Calculations with PET-MAD-S 1.6 in UPET were used to find the biaxial strain in the (010) plane at which the volume per atom of Pb2TeSe (Pm) came to 31.9 Å³, to within 0.1 Å³. Runs were available for -3, -1.5, 0, +1.5 and +3 %, and only for these.

The search began at 0 %, which gave 32.4 Å³. It is known that stretching a crystal usually gives it more volume. With the value too high, -1.5 % was chosen next and gave 31.9 Å³. With this the target of 31.9 Å³ was met within the tolerance, and the search stopped.